This search seeks the biaxial strain in the (001) plane for which the density of ZrHfCr2N4 (Cmmm) equals 8.528 g/cm³ within 0.020 g/cm³. All runs are SevenNet-l3i5 calculations in SevenNet. Only the settings -4.5, -3, -1.5 and 0 % are available for calculation.

A first calculation at -4.5 % gives 8.663 g/cm³. The last result was too high. The relevant physical fact is that stretching a crystal usually lowers its density. Accordingly, -1.5 % was chosen next. This run gave 8.416 g/cm³. Drawing a straight line through the last two runs gives about -2.9 %. At -3 %, the nearest available setting, the result is 8.536 g/cm³. The target is met at -3 %, with 8.536 g/cm³. In total, three runs were made.